Crystals of space group P-4m2 that contain arsenic screened by volume per atom

The target was a volume per atom of 27.4 Å³, within 0.5 Å³, among 8 crystals of space group P-4m2 that contain arsenic. Each candidate was calculated separately with RPBE in GPAW.

The known values of mean atomic mass for the candidates were:

| candidate | mean atomic mass (u) |
|---|---|
| Ga2AsP | 61.34 |
| Al2AsP | 39.96 |
| Al2SbAs | 62.66 |
| Ga2BiAs | 105.84 |
| B2SbAs | 54.58 |
| Li2Zn2AsP | 41.76 |
| In2SbAs | 106.58 |
| Ga2SbAs | 84.03 |

For crystals of space group P-4m2 that contain arsenic, earlier results showed that the volume per atom was mostly larger where the mean atomic mass was higher. The search made use of this. The search started with Ga2AsP, for which the result was 23.2 Å³. This was too low, so a crystal with a higher mean atomic mass came next: Ga2SbAs, with 84.03 u. It gave 27.7 Å³. This crystal met the tolerance, and the search stopped after two runs.